**Exercise: adjusting the strain along [111] under uniaxial stress to set the transverse strain of La2Zr2O7 (Fd-3m)**

The task is to find the strain along [111] under uniaxial stress at which La2Zr2O7 (Fd-3m) has a transverse strain of −0.12 %, within 0.03 %. The calculations are carried out with PBEsol in VASP. Calculations can only be run at the following settings: -1, -0.5, +0.5 and +1 %.

We start at −1 %, which gives 0.27 %. At this stage the value is too high. We know that a crystal that is stretched in one direction usually shrinks across it, so we move to +0.5 % and obtain −0.14 %. That is within the tolerance, so the search finishes after two runs.